Among 12 crystals of space group P6/mmm, one is sought whose elastic constant C44 lies within 5.0 GPa of 58.9 GPa. The elastic constant C44 is obtained candidate by candidate from r2SCAN calculations in the unnamed plane-wave code. The following table gives, for each candidate, the volume per atom as found in earlier calculations.

\begin{tabular}{lr}
\hline
candidate & volume per atom (Å³) \\
\hline
MgB2 & 9.549 \\
MoO3 & 14.875 \\
ZrBe5 & 10.399 \\
ThRu3B2 & 13.503 \\
HfB2 & 9.882 \\
ZrHfBe10 & 10.260 \\
LaH2F & 17.606 \\
LaAg3B2 & 16.049 \\
WO3 & 14.930 \\
HfAl2 & 17.449 \\
MoB2 & 8.736 \\
CdRe3Ge2 & 17.873 \\
\hline
\end{tabular}

The choice is guided by earlier results for crystals of space group P6/mmm, in which a larger volume per atom is mostly accompanied by a lower elastic constant C44.

Starting with ThRu3B2, one obtains 88.7 GPa. The value lies above the target, so MoO3, whose volume per atom of 14.875 Å³ is larger, is calculated next, giving 59.7 GPa. As the value meets the target of 58.9 GPa within the tolerance, the search ends with this crystal.